The task is to find which of 13 single layers has an ionisation energy of 5.590 eV, within 0.040 eV. We calculate the ionisation energy one candidate at a time with PBE+D3(BJ) in GPAW. Earlier calculations supply the band gap for every candidate. The table collects these values.

```
candidate   band gap (eV)
AsPO4               4.371
PtS2                1.790
ZrTiSn2S8           0.858
Pt5Se8S2            1.281
HfTiS4              0.383
Zr2TiSe3S3          0.255
AlGaIn2Se6          1.166
Hg2SiO4             2.795
Ta2S5               0.263
ZnPbSe2             1.402
TaReS4              1.344
Sn4TeSe4S3          0.695
NbInP2Br2           0.426
```

For single layers, earlier results link a larger band gap to a higher ionisation energy in most cases, and the search follows this trend. Starting with HfTiS4, we obtain 6.018 eV. The result exceeds the target. We move to a smaller band gap and take Zr2TiSe3S3 (0.255 eV), which yields 5.564 eV. That result matches the target within the tolerance, and this crystal is the one the search looks for.